Goal: find the biaxial strain in the (0001) plane at which In2SeS (P-6m2) has a density of 5.00 g/cm³, give or take 0.01 g/cm³. Method: PBE+D3(BJ) in VASP 6.6.1. For this check, the available settings are -1.5, -0.75, 0, +0.75 and +1.5 %, so the answer has to come from one of those.

At 0 % the result is 5.07 g/cm³. Stretching a crystal usually lowers its density. Given that the value is too high, +0.75 % is the sensible next setting, and it gives 5.02 g/cm³. The last step went the right way but not far enough, so next is +1.5 %, further on. It gives 4.97 g/cm³. No setting hits the target. +0.75 % and +1.5 % are neighbours and their results bracket 5.00 g/cm³, yet both fall outside the tolerance. Best of the two is +0.75 % at 5.02 g/cm³. Interpolating linearly, the target would be reached near +1.05 %.